## Selecting one of the crystals of space group R-3m that contain selenium by its longitudinal speed of sound

Our task is to find, among 11 crystals of space group R-3m that contain selenium, a crystal whose longitudinal speed of sound equals 3.1 km/s within 0.1 km/s. Calculations with PET-MAD-S 1.6 in UPET are carried out for one candidate at a time.

Each candidate's mean atomic mass is known already, and the table below lists it.

| candidate | mean atomic mass (u) |
|---|---|
| LuYSe2F2 | 77 |
| Sn2Pb3Se3S2 | 116 |
| Pb2SeS | 131 |
| ZnPbSe2 | 108 |
| Ge2SeS | 64 |
| Cd2SeS | 84 |
| Zr2SeC | 68 |
| RbTe2Se6 | 90 |
| Mg3ZnSe4 | 57 |
| SnPb6Se7 | 137 |
| Mg5Te3Se2 | 66 |

Since earlier results for crystals of space group R-3m that contain selenium show that a higher mean atomic mass mostly accompanies a lower longitudinal speed of sound, we let the mean atomic mass guide the choice.

The first calculation, for Zr2SeC, yields a longitudinal speed of sound of 6.4 km/s. The value lies above the target, which points to a crystal with a higher mean atomic mass. For SnPb6Se7, with 137 u, the result is 3.2 km/s. The value is within the tolerance of the target, and this crystal is the one sought.